Data for K2NaAlF6 (Fm-3m): static permittivity against biaxial strain in the (110) plane

For K2NaAlF6 (Fm-3m), the biaxial strain in the (110) plane is to be found at which the static permittivity equals 7.9 to within 0.1. The question is answered by calculations with PBEsol, using VASP 6.6.1. No settings other than 0, +1, +2 and +3 % were considered in the calculations.

A first run is made at 0 %. It gives 7.1. The extreme setting used first gave too low a value. Consequently, only the settings on one side were left to be tried, and the run with +2 % followed, yielding 8.0. The target 7.9 is thereby reached within the tolerance, and no further runs were made. By interpolation between the runs, a value of exactly 7.9 corresponds to about +1.78 %.